### Minimum direct gap of InSiTe3 (single layer) as a function of biaxial strain in its plane

At which biaxial strain in its plane does the minimum direct gap of InSiTe3 (single layer) reach 0.892 eV, within 0.001 eV? PBEsol calculations in VASP answer this. The answer is limited to the computed settings, which are -3, -1.5, 0, +1.5 and +3 %.

The search begins at +3 % with a result of 0.899 eV. A value above the target at the end of the range leaves only one direction open. The run with 0 % comes next and gives 0.892 eV. This is within the tolerance of the target, and the search ends after two runs.